### A set electron affinity sought among films that contain arsenic

The question was which of 10 films that contain arsenic came to an electron affinity of 3.763 eV, within 0.030 eV. Candidates were calculated one after the other with HSE06@PBE in GPAW 26.7.0. Before these runs, the structures had been relaxed using PBEsol.

The table below records the band gap of the candidates, taken from earlier calculations.

```
candidate,crystal structure,film,band gap (eV)
Al2AsP(11-20),R3m,15.8 Å,1.738
AlGaIn2As4(010),Cm,10.4 Å,1.404
Al2BSbAs2(100),Imm2,7.8 Å,1.379
Al2GaAs3(100),I-4m2,6.0 Å,0.864
Al2GaAsP2(100),Imm2,11.7 Å,1.820
Tl3AsSe3(11-20),R3m,9.8 Å,1.600
Al2InAs2P(010),Cm,8.1 Å,1.927
Al2GaIn2As5(010),Cm,4.1 Å,2.323
Al2Ga2SbAsP2(010),Cm,4.0 Å,2.402
KSr2AsI2(11-20),P-6m2,4.5 Å,1.819
```

Earlier results for films that contain arsenic showed that those with a larger band gap mostly had a smaller electron affinity. This guided the choice of candidates. The first crystal calculated was KSr2AsI2(11-20), with a result of 2.104 eV. To bring the value up toward the target, a smaller band gap was tried: Al2GaAs3(100), at 0.864 eV, which gave 4.771 eV. The last two results, joined by a straight line, placed the target near a band gap of 1.225 eV. The nearest candidate left, Al2BSbAs2(100) at 1.379 eV, was run next and gave 4.217 eV. Since the value was too high, the next candidate needed a larger band gap. Tl3AsSe3(11-20), at 1.600 eV, was run and gave 3.393 eV. A straight line through the last two results put the target at a band gap of about 1.501 eV. Of those left, AlGaIn2As4(010) came nearest (1.404 eV) and gave 3.948 eV. The search ended without a match. The results so far and the rule guiding the search indicated that the wanted crystal should have a band gap between 1.404 eV and 1.600 eV, but none of the untried candidates fell in that range. The closest result was that of AlGaIn2As4(010), at 3.948 eV.